**Searching crystals that contain niobium for a wanted density of states near the Fermi level**

Among 10 crystals that contain niobium, we looked for one with a density of states near the Fermi level of 0.305 states/eV per atom, within 0.020 states/eV per atom. The density of states near the Fermi level was calculated with r2SCAN in the unnamed code, candidate by candidate.

Earlier calculations gave the mean nearest-neighbour distance of each candidate. The table lists them.

| candidate | mean nearest-neighbour distance (Å) |
|---|---|
| TiNb2Ru3 (P4/mmm) | 2.69 |
| Nb4V2C3 (C2/m) | 2.12 |
| Ta2NbVN4 (P3m1) | 1.94 |
| NbVRu2N4 (Cm) | 2.05 |
| TaNbSi2 (P-6m2) | 2.49 |
| NbW (Cmmm) | 2.79 |
| Ti2NbCN2 (I4/mmm) | 2.13 |
| NbMo3N4 (P-6m2) | 2.17 |
| ZrNbW2N2 (Amm2) | 2.07 |
| Nb4VC2N3 (P-6m2) | 2.19 |

Among crystals that contain niobium, a larger mean nearest-neighbour distance had mostly gone with a higher density of states near the Fermi level in earlier results. We used this to choose. A first calculation on NbW gave a density of states near the Fermi level of 0.644 states/eV per atom. Above the target. A crystal with a smaller mean nearest-neighbour distance was needed. We took Nb4VC2N3 (2.19 Å), which gave 0.480 states/eV per atom. Too high. The next candidate needed a smaller mean nearest-neighbour distance. Ta2NbVN4 had 1.94 Å and gave 0.317 states/eV per atom. This crystal met the target of 0.305 states/eV per atom. The search ended.